## Selection of a crystal by ionisation energy from films with (110) faces that contain selenium

Among 8 films with (110) faces that contain selenium, the search looks for an ionisation energy of 5.29 eV, allowing 0.04 eV. Each candidate is calculated separately with r2SCAN+rVV10 in VASP. All calculations start from structures relaxed earlier with PBEsol.

Known values of the band gap, from previous calculations, for all candidates:

```
candidate	crystal structure	film	band gap (eV)
Be3Te2Se(110)	–	12 Å, Se at the surface	2.020
Cd2SeS(110)	P4/mmm	5.5 Å	1.083
Sb4Te3Se3(110)	P-1	14.0 Å	0.483
Hg2TeSe(110)	Pmc2_1	3.9 Å	1.135
Sn4PbSe5(110)	I4/mmm	9.0 Å	0.329
SnSe2(110)	I-42d	10.2 Å	1.415
PbSe(110)	rock salt	8.6 Å	1.312
Pb4Se3S(110)	P4/mmm	15.1 Å	0.869
```

Earlier results for films with (110) faces that contain selenium show that those with a larger band gap mostly have a higher ionisation energy. This guides the choice of candidates. First, Sb4Te3Se3(110) is calculated. Result: 4.99 eV. This is too low, so the next candidate has a larger band gap: Pb4Se3S(110), with 0.869 eV. It gives 4.51 eV. Contrary to the rule of thumb, Pb4Se3S(110) lies further from the target. Factors other than the band gap play a part. The search goes on. Since the value is below the target, the search moves to a larger band gap. SnSe2(110), at 1.415 eV, yields 6.18 eV. A straight line through the last two results puts the target at a band gap of about 1.124 eV. Of the remaining candidates, Hg2TeSe(110) comes nearest (1.135 eV) and gives 5.29 eV. The search ends with this crystal.